For Ba2LiOsO6 (Fm-3m), we look for the biaxial strain in the (111) plane that gives a density of 6.87 g/cm³ (within 0.02 g/cm³). Calculations with PET-OMat-S in UPET 0.3.1 will tell us. The available settings are -0.75, 0, +0.75 and +1.5 %. No values in between can be computed here.

We begin with a run at +1.5 %. It returns 6.69 g/cm³. Physics tells us that stretching a crystal usually lowers its density. The value is too low, so we step to 0 %. The result is 6.84 g/cm³. The last step went the right way, but not far enough. So we go further, to −0.75 %. It gives 6.92 g/cm³. None of the settings gives a result within the tolerance. The target of 6.87 g/cm³ is bracketed by the neighbours −0.75 % and 0 %. Of these, 0 % comes closest, with 6.84 g/cm³. If we join the two results by a straight line, the target sits at about −0.28 %.